This entry searches 14 crystals that contain antimony for an estimated Vickers hardness of 5.1 GPa within 0.1 GPa. Each candidate is calculated in turn with PET-OMat-S in UPET 0.3.1. The table lists the bulk modulus of every candidate, taken from earlier calculations.

| candidate | structure | bulk modulus (GPa) |
|---|---|---|
| GaInSbP | R3m | 50.1 |
| Al2SbAs | C222 | 57.4 |
| Ga2In2SbAs3 | Pm | 49.0 |
| Ga8Sb7P | P3m1 | 45.9 |
| In3SbP2 | P3m1 | 46.0 |
| GaIn4Sb2P3 | Imm2 | 49.4 |
| Al3GaSbAs3 | Amm2 | 58.4 |
| AlGa6Sb3As4 | R3m | 52.0 |
| In6SbAs5 | P3m1 | 46.0 |
| Ga5SbAs3P | R3m | 57.1 |
| Al3GaSbAs3 | R3m | 59.4 |
| Al4SbAs2P | Amm2 | 63.3 |
| In8Sb3As5 | Pmm2 | 43.0 |
| AlGa2SbP2 | I-4m2 | 64.2 |

In earlier results for crystals that contain antimony, those whose bulk modulus is higher mostly have a higher estimated Vickers hardness. The selection follows this rule, restricted to crystals that contain antimony.

GaInSbP comes first and gives 4.4 GPa. Below target, so a higher bulk modulus is needed. Al2SbAs, at 57.4 GPa, gives 5.1 GPa. The search stops here, since this crystal meets the target. Total: two runs.